# Screening crystals that contain sulfur for a set value of band gap

Which of 11 crystals that contain sulfur has a band gap of 3.1 eV, within 0.3 eV? The band gap is calculated with HSE03 in VASP, one candidate at a time. Prior to the calculations, each structure was relaxed using PBEsol.

The candidates and their known mean atomic masses are listed here.

| candidate | structure | mean atomic mass (u) |
|---|---|---|
| Na2S | antifluorite | 26.01 |
| Mg2CrSO8 | Amm2 | 21.72 |
| K3NaS2O8 | P-3m1 | 23.74 |
| Ge2TeS | Cm | 76.23 |
| Rb4MoS4 | P-43m | 62.90 |
| Cu2SnS3 | Cm | 57.00 |
| In2CS | P3m1 | 68.43 |
| MgZnHgS3 | P3m1 | 64.41 |
| ZnH2SO5 | P-1 | 19.94 |
| Eu2TeS | P4/mmm | 115.90 |
| Mg3SO2 | P-3m1 | 22.83 |

The choice is guided by earlier results for crystals that contain sulfur. In these, a higher mean atomic mass mostly accompanies a smaller band gap. Starting with Eu2TeS, the result is 0.0 eV. The value lies below the target. Next comes In2CS, which has a lower mean atomic mass, namely 68.43 u, and gives 0.3 eV. The result falls short of the target. The next candidate should have a lower mean atomic mass, and Na2S, at 26.01 u, is chosen. It yields 3.3 eV. The result matches the target of 3.1 eV within the tolerance. This crystal is the one looked for.